Calculations with r2SCAN, carried out in the unnamed code, are used to find the share of O replaced by H that brings the lattice parameter a of TaInO4 (P2/c) to 4.92 Å, within 0.01 Å. Runs exist for 0, 3.12, 6.25 and 12.5 % only.

The first run, at 6.25 %, gives 4.88 Å.

Too low, and with only one point the trend is unknown. A run at 12.5 % gives 4.92 Å. With that, the result lies within the tolerance, and the search stops after two runs.